**Matching a wanted minimum direct gap within crystals of space group R-3m**

Which of 16 crystals of space group R-3m has a minimum direct gap of 2.331 eV, within 0.100 eV? Candidates are calculated one at a time, using WC in GPAW 26.7.0. These calculations start from structures relaxed with PBE.

The table below gives the known mean atomic mass of each candidate.

```
candidate   mean atomic mass (u)
PbSb2O6                    60.75
TiSn3S8                    55.04
MgZnO2                     30.42
LuTlTe2                   158.64
InAlN2                     42.45
HfSn3S8                    65.92
Hf5GeN8                    76.94
NaLiAs2F12                 25.48
YInN2                      57.94
Pb2SeS                    131.36
ZrSn3S8                    58.65
Pb2TeSe                   155.24
SiGeO4                     27.45
Si5GeN8                    23.22
KSbS2                      56.24
NaLiBi2F12                 42.24
```

For crystals of space group R-3m, mean atomic mass and minimum direct gap tend to move in opposite directions. Earlier results show a higher mean atomic mass mostly paired with a smaller minimum direct gap. This steers the choice.

1. The search starts with LuTlTe2. The result is 1.390 eV.
2. This undershoots. The search turns to Pb2SeS, whose mean atomic mass is lower at 131.36 u. The result is 0.312 eV.
3. Against expectation, Pb2SeS moved the result away from the target. The mean atomic mass does not explain everything. Since the value falls short of the target, the search moves to a lower mean atomic mass and takes HfSn3S8 (65.92 u). Its result is 0.654 eV.
4. Too low. Si5GeN8, with a lower mean atomic mass of 23.22 u, comes next. It yields 2.286 eV.

The result matches 2.331 eV. This crystal is the answer.